The task is to find, among 9 crystals that contain zirconium, a crystal with a formation energy of -0.638 eV/atom, within 0.100 eV/atom. Candidates are calculated one at a time with PBEsol in GPAW. The volume per atom of each candidate is known from earlier calculations and is listed below.

\begin{tabular}{lrr}
\hline
candidate & structure & volume per atom (Å³) \\
\hline
ZrO2 & P4\_2/mnm & 12.63 \\
ZrHfN2 & R-3m & 11.59 \\
Zr2SeC & P6\_3/mmc & 15.93 \\
ZrTaCo4Si4 & C2/m & 12.84 \\
Zr2AlRu3 & P-3m1 & 15.65 \\
Zr2TiO6 & P-3m1 & 10.23 \\
ZrAl2PbO6 & I-42m & 10.34 \\
ZrSi2GeO8 & C2 & 16.89 \\
ZrInC2 & P2/m & 13.15 \\
\hline
\end{tabular}

In earlier results for crystals that contain zirconium, the formation energy is mostly higher when the volume per atom is larger. This relation is used to select the next candidate.

The search starts with ZrInC2, which gives 0.401 eV/atom. The value lies above the target, so ZrHfN2, whose volume per atom is smaller at 11.59 Å³, is calculated next. It gives -1.936 eV/atom. A straight line through the last two results puts the target at a volume per atom of about 12.46 Å³. Of the remaining candidates, ZrO2 comes nearest (12.63 Å³) and gives -3.479 eV/atom. For ZrO2, the result departed from the target, in contrast to the expected trend. This shows that the volume per atom alone does not decide the result. The search continues. Since the value falls short of the target, a crystal with a larger volume per atom is chosen next. This is ZrTaCo4Si4, at 12.84 Å³, which gives -0.719 eV/atom. This lies inside the tolerance, which identifies this crystal as the one sought.